The task here is to find, among 13 crystals that contain niobium, a crystal whose maximum zone-centre phonon frequency without LO shift is 303.19 cm⁻¹ within 20.00 cm⁻¹. Each candidate is calculated in turn with LDA in VASP.

The mean atomic mass of each candidate is already known and is listed in the table below.

```
candidate           mean atomic mass (u)
NbW2CN2 (P-6m2)                     83.4
TiNbSi2 (Pmmm)                      49.2
NbW2 (I4/mmm)                      153.5
NbAl3 (I4/mmm)                      43.5
K2TaNbO6 (Fm-3m)                    44.8
NbN (I4_1md)                        53.5
TaNbSb2 (Imm2)                     129.3
NbAlOs2 (Heusler)                  125.1
TaNbAs2 (Imm2)                     105.9
LuNbO4 (P-4m2)                      55.3
NbAl2Ni (I-4m2)                     51.4
Cs2Nb2I3Br3 (Amm2)                 107.2
TiNbRu2 (Heusler)                   85.7
```

We know from earlier results that, within crystals that contain niobium, a higher mean atomic mass usually comes with a lower maximum zone-centre phonon frequency without LO shift, and we let this guide the choice.

The first candidate is TaNbSb2. Its maximum zone-centre phonon frequency without LO shift is 244.90 cm⁻¹. Since the value is too low, we choose NbAlOs2, which has a lower mean atomic mass of 125.1 u. The calculation yields 308.62 cm⁻¹. The result agrees with the target within the tolerance, so the search ends with this crystal.